The question is which pressure brings the lattice parameter a of RbNbF3 (cubic perovskite) to 4.2395 Å, with a tolerance of 0.0100 Å. It is answered with PBE calculations in VASP. Only the following settings can be computed: 0, 4, 8, 12 and 16 GPa.

Starting at 0 GPa, the result is 4.3669 Å. The next run uses 4 GPa and gives 4.2935 Å. It was chosen because the value so far is too high and pressure usually shortens the lattice parameters. The last two runs define a straight line that meets the target at about 6.9 GPa. Running at the nearest available setting, 8 GPa, gives 4.2355 Å. The result lies close enough to the target of 4.2395 Å, so no further run is needed.